**Finding the share of N replaced by O at which YSc2InN4 (P2/m) reaches a set maximum gap near the Fermi level**

Sought is the share of N replaced by O that brings the maximum gap near the Fermi level of YSc2InN4 (P2/m) to 0.693 eV, to within 0.010 eV, as calculated with PBEsol in VASP. The setting must be one of 0, 6.25, 12.5 and 25 %, as no other runs are possible.

Starting at 12.5 %, the result is 0.879 eV. The result lies above the target. To find the direction, a second run is made at 0 %: 0.693 eV. That result is close enough to the target of 0.693 eV, and the search stops after two runs.